For Mo5SiB2 (I4/mcm), we look for the biaxial strain in the (001) plane at which the in-plane stress comes to −11.966 GPa, allowing 1.000 GPa either way. We use r2SCAN in the unnamed code for each calculation. For this question, the runs are limited to -2.4, -1.2, +1.2 and +2.4 %. Other settings cannot be computed here.

The calculation at +1.2 % comes first and gives 5.693 GPa. So far the value is too high. Here some physics helps: more stretching needs more tensile stress. Following that, we try −2.4 % and get −12.514 GPa. This falls within the tolerance, so the search is finished.